To find the biaxial strain in the (010) plane at which Si4Ge11Sn (Pm) has a density of 4.759 g/cm³ (within 0.010 g/cm³), I ran a series of r2SCAN calculations in GPAW 26.7.0. Calculations can only be run at the following settings: -1, 0, +1 and +2 %.

At +1 %, the calculation gives 4.615 g/cm³.

At this point the result is too low. It is known that stretching a crystal usually lowers its density, so the search moves to -1 %. This gives 4.761 g/cm³. With the result inside the tolerance, the search stops at this point.